To find the biaxial strain in the (001) plane giving AlGaInP3 (Imm2) a volume per atom of 23.360 Å³ (tolerance 0.030 Å³), a series of revPBE calculations was carried out in GPAW. Calculations are available only at 0, +1, +2 and +3 %.

Starting at 0 %, the result is 23.113 Å³. At this stage the result is too low. It is known that stretching a crystal usually gives it more volume, so the search moved to +2 %, which gave 23.584 Å³. The last two runs, joined by a straight line, reach the target at approximately +1.0 %. The next run is therefore at +1 %, which gives 23.352 Å³. As this is within the tolerance around the target, the search ends.